Calculations with PBE in ABINIT 10.8.3 are made, one candidate after another, to find which of 11 crystals that contain tin reaches a band gap of 0.630 eV within 0.100 eV.

For each of the candidates, the formation energy is already known from previous calculations and is shown below.

```
candidate                  formation energy (eV/atom)
Sr2TiSnO6 (Fm-3m)                               -2.63
SnSb (zinc blende)                               0.18
Ca4SnPbO8 (P2/m)                                -2.27
Cs4ZrSnI12 (R-3m)                               -1.25
Si3Sn (P3m1)                                     0.15
TiSnO3 (cubic perovskite)                       -2.17
BaTiSnPbO6 (P4_2/mmc)                           -2.19
ScTaPd2Sn2 (R3m)                                -0.55
Zn2SiSnN4 (Pc)                                  -0.31
Ba2SnPbO6 (Fm-3m)                               -1.88
Y2MgAg2Sn (P3m1)                                -0.38
```

The selection is guided by a trend found earlier for crystals that contain tin: those with a higher formation energy tend to have a smaller band gap.

The first calculation concerns SnSb, and the result is 0.000 eV. Since the value is too low, Y2MgAg2Sn is calculated next, its formation energy (-0.38 eV/atom) being lower. The result is 0.000 eV. This is too low, so a crystal with a lower formation energy is taken next: Cs4ZrSnI12, whose formation energy is -1.25 eV/atom. It gives 0.625 eV. The search thus ends with this crystal, whose value matches the target of 0.630 eV within the tolerance.